**Searching films with (10-10) faces for a set ionisation energy**

Which of 8 films with (10-10) faces had an ionisation energy of 4.77 eV, within 0.04 eV? We calculated one candidate after another with WC in GPAW. Structural relaxation had been done separately, with PBEsol.

Each candidate's band gap, taken from earlier calculations, is given in the table.

| candidate | crystal structure | film | band gap (eV) |
|---|---|---|---|
| AlAs(10-10) | wurtzite | 6.9 Å | 1.53 |
| ScAuO2(10-10) | P6_3/mmc | 8.4 Å | 1.93 |
| InSb(10-10) | wurtzite | 4.0 Å | 1.21 |
| ZnSe(10-10) | wurtzite | 6.9 Å | 1.89 |
| SiO2(10-10) | P3_221 | 11.4 Å | 2.63 |
| InAs(10-10) | wurtzite | 14.9 Å | 0.39 |
| BP(10-10) | wurtzite | 13.8 Å | 0.49 |
| CdTe(10-10) | wurtzite | 15.8 Å | 1.15 |

Earlier results for films with (10-10) faces showed that those with a larger band gap mostly had a higher ionisation energy, and this guided the choice.

The first candidate was AlAs(10-10), with an ionisation energy of 5.42 eV. Since the result was too high, we chose CdTe(10-10), with a smaller band gap of 1.15 eV. It gave 5.28 eV. Too high: the next choice was BP(10-10), whose band gap was smaller at 0.49 eV. The result was 4.76 eV. This crystal was the one sought, which ended the search.